## The band gap of Li2NbSbO6 (R-3) versus the strain along [0001] under uniaxial stress, and where it meets the target

Which strain along [0001] under uniaxial stress brings the band gap of Li2NbSbO6 (R-3) to 5.20 eV, give or take 0.01 eV? The calculations below, done with GLLB-SC in GPAW, settle it. The crystal structures had been relaxed with PBEsol before these calculations. Runs were only possible at -0.75, 0, +0.75 and +1.5 %, so the answer is limited to those points.

Starting at +1.5 %, the result is 5.12 eV. With the first run at the end of the range already too low, the search could only move one way. Running 0 % gave 5.20 eV. That matches 5.20 eV within tolerance, so the search is done.